**Setting the minimum direct gap of Zn2CdHgS4 (P3m1) by adjusting the biaxial strain in the (0001) plane**

We want the biaxial strain in the (0001) plane at which Zn2CdHgS4 (P3m1) has a minimum direct gap of 1.615 eV, give or take 0.007 eV, and find it with GLLB-SC in GPAW 26.7.0. The crystal structures were relaxed beforehand with r2SCAN. Only the settings -2, -1, 0, +1 and +2 % are available for runs.

Starting at +1 %, the result is 1.734 eV. The value is too high, but one run alone does not tell us which way to move. A second run at +2 % gives 1.746 eV. The direction was wrong. A run on the other side, at -1 %, gives 1.670 eV. A straight line through the last two runs reaches the target at about -3.2 %. The nearest available setting is -2 %, which gives 1.615 eV. That is within the tolerance, and the search is complete.